For Nb2O5 (C2/m), we look for the biaxial strain in the (100) plane that brings the volume per atom to 14.01 Å³, within 0.02 Å³. Each setting is calculated with PBEsol, using the unnamed code. The calculations are limited to -1.5, -0.75, 0, +0.75 and +1.5 %, and no other settings are possible.

Run 1 is at 0 %. It gives 13.90 Å³. The value so far is too low. Since stretching a crystal usually gives it more volume, the next setting should lie on the side that corrects this, so the next run uses +0.75 %. It gives 14.02 Å³. This is within the tolerance, so the search stops here. An interpolation of the runs gives about +0.688 % for exactly 14.01 Å³.